### A search among crystals of space group Pm-3m that contain nitrogen for a given lattice parameter a

The target is a lattice parameter a of 4.332 Å, within 0.030 Å. There are 12 crystals of space group Pm-3m that contain nitrogen to choose from. Each is calculated in turn with PET-MAD-S 1.6 in UPET. The following table lists the candidates with their mean atomic mass, known beforehand.

| candidate | mean atomic mass (u) |
|---|---|
| Y3CdN | 78.63 |
| Hf4BN3 | 95.85 |
| ScIn3N4 | 55.68 |
| Sr3BiN | 97.17 |
| Ti4CN3 | 30.69 |
| Sc3TiN4 | 29.85 |
| YSc3N | 47.56 |
| Hf4CN3 | 96.00 |
| La3InN | 109.11 |
| ZrTi3N4 | 36.36 |
| Zr3InN4 | 55.57 |
| Y3MgN | 61.01 |

Earlier results for crystals of space group Pm-3m that contain nitrogen show a trend. Those with a higher mean atomic mass mostly have a larger lattice parameter a. We use this to guide the choice.

1. The first candidate is Zr3InN4. Its lattice parameter a comes out at 4.621 Å.
2. Too high. A crystal with a lower mean atomic mass is next. Ti4CN3 has 30.69 u and gives 4.267 Å.
3. By a linear estimate, the target needs a mean atomic mass of about 35.26 u. Among the remaining crystals, ZrTi3N4 is closest at 36.36 u. Its result is 4.353 Å.

This is the crystal we were looking for. No more candidates are needed.